### Selecting from films with (110) faces by ionisation energy

One candidate at a time, the ionisation energy of 10 films with (110) faces is calculated with r2SCAN in VASP 6.6.1 until one lies within 0.080 eV of 5.322 eV.

Each candidate's mean nearest-neighbour distance, known from earlier calculations, appears in the following table.

```
candidate        crystal structure    film  mean nearest-neighbour distance (Å)
GaSb(110)              zinc blende   8.6 Å                                 2.64
CdGeAs2(110)                 I-42d   6.4 Å                                 2.45
Si2GeC(110)                  I-42d   3.5 Å                                 1.92
CsYHgSe3(110)                 Cmcm   4.1 Å                                 2.75
GeSnSe2(110)                Cmc2_1   8.3 Å                                 2.60
Cd3SeS2(110)                Cmc2_1   6.3 Å                                 2.51
Mg2Si(110)            antifluorite   4.5 Å                                 2.67
MgPb2Te2Se(110)               I4mm   9.4 Å                                 2.90
BeS(110)               zinc blende  10.3 Å                                 2.06
Rb2SiF6(110)                 Fm-3m   9.1 Å                                 1.97
```

Earlier results for films with (110) faces show that those with a larger mean nearest-neighbour distance mostly have a lower ionisation energy, and this guides the choice.

The first candidate is GeSnSe2(110), with an ionisation energy of 4.783 eV. Too low. Next comes CdGeAs2(110), whose mean nearest-neighbour distance is smaller, at 2.45 Å, and its result is 5.346 eV. That value lies close enough to 5.322 eV, and this crystal ends the search after two runs.